# Minimum direct gap of ZrPbS3 (Pnma) as a function of biaxial strain in the (010) plane

The biaxial strain in the (010) plane is sought at which the minimum direct gap of ZrPbS3 (Pnma) comes to 1.277 eV, to within 0.010 eV. Runs use PBE with Quantum ESPRESSO 7.5. The answer is limited to the computed settings, which are -3.6, -2.4, -1.2 and 0 %.

The first run, at 0 %, gives 1.344 eV.
Because the first run, at the end of the range, gave too high a value, all remaining candidates lie on one side. The next is -2.4 %, with a result of 1.256 eV.
With the target between the values at -2.4 % and 0 %, -1.2 % is tried next and gives 1.308 eV.
The target of 1.277 eV lies between the results for -2.4 % and -1.2 %, which are neighbouring settings, but neither result is within the tolerance. The closest is -2.4 %, with 1.256 eV. A straight line between the two results reaches the target at about -1.9 %.